A search over the strain along [111] under uniaxial stress for the mean nearest-neighbour distance of SrTiO3 (cubic perovskite)

This section determines the strain along [111] under uniaxial stress for which SrTiO3 (cubic perovskite) attains a mean nearest-neighbour distance of 2.1130 Å, to within 0.0006 Å, using PBEsol calculations in SIESTA. Only the settings -1.2, 0, +1.2 and +2.4 % are available for the runs.

At +2.4 %, the first run gives a value of 2.1154 Å.

Stretching a crystal usually moves its atoms apart, as is known from physics. With the current value too high, this fixes the side on which the next setting lies, and +1.2 % was therefore run. Its result was 2.1134 Å.

The value now agrees with the target of 2.1130 Å within the tolerance, and the search is complete after two runs.